## On the choice of biaxial strain in its plane that gives Ta2PdS6 (single layer) a desired mean nearest-neighbour distance

Calculations with PET-OMAD-S in UPET are used to determine the biaxial strain in its plane at which Ta2PdS6 (single layer) attains a mean nearest-neighbour distance of 2.402 Å, to within 0.001 Å. The calculations, however, can be carried out only at the settings 0, +0.5, +1 and +1.5 %, and the answer must therefore be sought among these values.

Starting at 0 %, one obtains 2.392 Å. It is known that stretching a crystal usually moves its atoms apart. With the current value too low, this fixes the side on which the search must continue, and the run with +0.5 % returned 2.396 Å. This is closer, though not yet close enough, so we continue in the same direction to +1 %, where the result is 2.399 Å. A straight line through the last two runs reaches the target at about +1.50 %. The nearest available setting is +1.5 %, which gives 2.402 Å. That is close enough to 2.402 Å, so no further run is needed.